For ZrTaGe2 (Pmm2), the strain along [010] under uniaxial stress is sought at which the mean nearest-neighbour distance equals 2.754 Å to within 0.002 Å. The mean nearest-neighbour distance is calculated with PBEsol using VASP. Calculations could be carried out only at the following settings: -2.4, -1.6, -0.8 and 0 %.

Starting at 0 %, the calculation yielded 2.775 Å.

Since the value so far is too high and stretching a crystal usually moves its atoms apart, the search continued with -1.6 %. This run gave 2.754 Å.

This result falls within the accepted tolerance around the target of 2.754 Å. No further setting was tested.